This section concerns the biaxial strain in its plane needed for the work function of TaS2 (single layer) to reach 5.998 eV, within a tolerance of 0.006 eV. I ran PBEsol calculations in VASP at successive settings. Calculations can be carried out only at the following settings: 0, +1, +2 and +4 %.

I started the search at 0 %, which gave 5.941 eV. My first run, at an end of the range of settings, fell short of the target. With every remaining setting on one side of it, I continued with +1 % and obtained 5.971 eV. From a linear estimate through the last two points, the target should lie at roughly +1.9 %. I chose +2 % as the nearest available setting, which gave 6.001 eV. With this value inside the tolerance, I stopped the search after three runs in total.